An in-plane stress of 2.05 GPa, within 0.20 GPa, was sought for BiSb3Te2Se4 (Pm) by varying the biaxial strain in the (001) plane. All runs were performed with PBE+D3(BJ) in VASP. Calculations can be performed only at the following settings: -3, -1.5, +1.5 and +3 %.

The first run, at -3 %, gave -2.61 GPa. The result up to this point was too low. This, together with the fact that more stretching needs more tensile stress, led to -1.5 % being calculated next, and -1.25 GPa was obtained. A linear estimate from the last two runs places the target near +2.1 %. The run was made at +1.5 %, the closest setting available, and gave 1.11 GPa. A straight line through the last two runs reaches the target at about +2.7 %. The nearest available setting, +3 %, gave 2.09 GPa. The value agrees with the target of 2.05 GPa within the tolerance, and the search was therefore stopped after four runs.

A complete list of the runs, arranged in order of execution, is given in the following table.

| strain (%) | in-plane stress (GPa) |
|---|---|
| -3 | -2.61 |
| -1.5 | -1.25 |
| 1.5 | 1.11 |
| 3 | 2.09 |